# A target mean nearest-neighbour distance among crystals of space group P4/mmm

The task was to identify, among 11 crystals of space group P4/mmm, a crystal with a mean nearest-neighbour distance of 2.118 Å ± 0.030 Å. I calculated candidates one by one using MS2 in VASP. The table below lists the mean atomic mass of each candidate, which was already known.

```json
[
  {"candidate": "Sr2TiSnO6", "mean atomic mass (u)": 43.8},
  {"candidate": "Ge2TeS", "mean atomic mass (u)": 76.2},
  {"candidate": "Ti2AlRu3", "mean atomic mass (u)": 71.0},
  {"candidate": "CdPbSe2", "mean atomic mass (u)": 119.4},
  {"candidate": "Hf2SN", "mean atomic mass (u)": 100.8},
  {"candidate": "ZrHfN2", "mean atomic mass (u)": 74.4},
  {"candidate": "TiRh2W", "mean atomic mass (u)": 109.4},
  {"candidate": "Sr2ZrTiO6", "mean atomic mass (u)": 41.0},
  {"candidate": "Ti3Pd5", "mean atomic mass (u)": 84.5},
  {"candidate": "TiNbRu2", "mean atomic mass (u)": 85.7},
  {"candidate": "Sr2HfRuO6", "mean atomic mass (u)": 55.1}
]
```

To choose among the candidates, I rely on earlier results for crystals of space group P4/mmm, which show that those with a higher mean atomic mass mostly have a larger mean nearest-neighbour distance.

Starting candidate: CdPbSe2, result 2.957 Å.

The result is above the target. Next came Sr2TiSnO6, with a lower mean atomic mass of 43.8 u, which gave 2.138 Å.

That matches the target of 2.118 Å within the tolerance, so this is the crystal I was after.